# Targeting a prescribed Fermi velocity of Pt2Si (I4/mmm) via the strain along [100] under uniaxial stress

For Pt2Si (I4/mmm), the strain along [100] under uniaxial stress required for a Fermi velocity of 9.84 ×10⁵ m/s within 0.03 ×10⁵ m/s is located by successive PBE runs in GPAW 26.7.0. Calculations are available only at the following settings: 0, +0.75, +1.5 and +2.25 %.

The search starts at 0 %, giving 10.45 ×10⁵ m/s. An extreme setting was tried first. Its result was too high, which leaves only the settings on one side of it. Of these, +0.75 % is run next and gives 10.28 ×10⁵ m/s. From a straight line through the last two runs, the target lies at about +2.69 %. The run at +2.25 %, the closest available setting, gives 9.84 ×10⁵ m/s. The target of 9.84 ×10⁵ m/s is thus reached within tolerance after three runs.